We now ask which of 11 crystals of two elements has a band gap of 2.985 eV, within 0.200 eV. The band gap is calculated with PBEsol+D3 in PySCF, one candidate at a time. The crystal structures used here had been relaxed beforehand with PBEsol. For every candidate the mean atomic mass is known in advance, as listed below.

```
candidate     structure  mean atomic mass (u)
MgH2             rutile                   8.8
Al2Te3               R3                  87.4
CO2              P3_121                  14.7
Li2S       antifluorite                  15.3
CuCl           wurtzite                  49.5
SiO2             rutile                  20.0
CaS           rock salt                  36.1
InSb        zinc blende                 118.3
AlN           rock salt                  20.5
GaN           rock salt                  41.9
Al2Se3               R3                  58.2
```

To choose among the candidates, we use a trend seen in earlier results for crystals of two elements: those with a higher mean atomic mass mostly show a smaller band gap.

We start the search with CuCl and obtain 0.284 eV.

We are below the target, and a crystal with a lower mean atomic mass comes next: MgH2, at 8.8 u. Its result is 2.853 eV.

This crystal is the one we were looking for, so the search ends here.